Finding the pressure at which Se2C (Pa-3) reaches a target effective hole mass

Which pressure gives Se2C (Pa-3) an effective hole mass of 1.006 mₑ, allowing 0.050 mₑ? The answer comes from calculations with HSE06, run in VASP. The geometries are those obtained by relaxing each crystal with r2SCAN+rVV10. Runs can only be done at 0, 1.5, 3 and 6 GPa. Nothing in between is available.

At 0 GPa, the first calculation yields 1.128 mₑ. With the first run at an extreme setting giving too high a value, there was only one way to go, and 3 GPa was run next, giving 0.736 mₑ.

From a linear estimate through the last two points, the target lies near 0.9 GPa. The closest available setting, 1.5 GPa, yields 0.862 mₑ. Between the neighbouring settings 0 GPa and 1.5 GPa the result passes 1.006 mₑ, yet neither lands within the tolerance. 0 GPa is nearer, at 1.128 mₑ. By straight-line interpolation, the target would be reached at about 0.7 GPa.

All runs from this section appear below in the order of calculation.

| pressure (GPa) | hole mass (mₑ) |
|---|---|
| 0 | 1.128 |
| 3 | 0.736 |
| 1.5 | 0.862 |